# Finding the pressure that gives WMoTe2Se2 (P3m1) a chosen band gap

At which pressure does the band gap of WMoTe2Se2 (P3m1) reach 0.894 eV, within 0.010 eV? This section answers the question with HSE06 calculations in PySCF. Before these calculations, the structures had been relaxed with another method, PBE+D3(BJ). The runs can only be made at the following settings: 0, 1.5, 3 and 4.5 GPa.

A first calculation at 0 GPa yields 0.976 eV. The first run used a setting at one end of the range, and its value came out too high. Only settings on one side remain, so the next run uses 1.5 GPa. It gives 0.892 eV. That is close enough to 0.894 eV, and no further runs are needed. An interpolation between the runs places the exact value of 0.894 eV near 1.46 GPa.